We want to find the thickness of a film with (001) faces at which Na3AsS4 (I-43m) has an electron affinity of 4.461 eV, give or take 0.020 eV. The runs use LDA in CP2K. The crystal structures had been relaxed with PBEsol before these calculations. Only the settings 7, 10.5, 14 and 17.5 Å can be computed, and the search is restricted to these values.

We start at 7 Å and obtain 4.189 eV. Since the first run, at the very edge of the range, fell short of the target, the search could only move one way. The run at 10.5 Å followed and returned 4.356 eV. We moved in the right direction, but not far enough. The next run is at 17.5 Å, further on, and gives 4.516 eV. The target is now bracketed by 10.5 Å and 17.5 Å. A run at 14 Å, in between, gives 4.454 eV. This is within the tolerance, so the search ends here.